# Finding the thickness of a film with (10-11) faces at which CdTiO3 (R-3) has a given band gap

The task is to find the thickness of a film with (10-11) faces at which CdTiO3 (R-3) has a band gap of 3.181 eV. A deviation of 0.020 eV is allowed. Each run is a calculation with r2SCAN, done in the unnamed code. The structures used here come from an earlier relaxation with PBEsol. The runs can be done at 4.3, 8.7, 13 and 17.3 Å. No other settings are possible.

Start with 4.3 Å. The calculation returns 2.872 eV. Since the first run sits at the end of the range and gives a value that is too low, only one direction is open. We try 13 Å. This gives 3.297 eV. Between 4.3 Å and 13 Å the value passes the target. We run at 8.7 Å and get 3.189 eV. The result lies within the tolerance. We are done after three runs.